## The share of Rb replaced by Li at which RbAu (CsCl type) reaches a target mean nearest-neighbour distance

This section describes how I searched for the share of Rb replaced by Li at which the mean nearest-neighbour distance of RbAu (CsCl type) equals 3.134 Å within 0.050 Å, with calculations at the PBE level in the unnamed code. Only 0, 33.3, 66.7 and 100 % can be used as settings.

At 66.7 %, the first calculation yields 2.801 Å. The result falls short of the target, but from one run I cannot tell whether to increase or decrease the setting. A second run at 33.3 % gives 3.123 Å. This is within the tolerance of the target, so I stopped the search here.